The aim is to find the biaxial strain in the (001) plane at which LiI (rock salt) has a minimum direct gap of 5.331 eV, to within 0.009 eV. Calculations use HSE06@PBE in GPAW. The geometries used here come from a prior PBEsol relaxation. Runs are possible only at -1.5, -0.75, 0, +0.75 and +1.5 %.

A first calculation at 0 % yields 5.460 eV. The result exceeds the target. With one point the direction is unknown, so we try −1.5 %, which gives 5.514 eV.

The direction was wrong. At +1.5 %, on the other side, the result is 5.331 eV. The target is met within the tolerance, and the search is complete.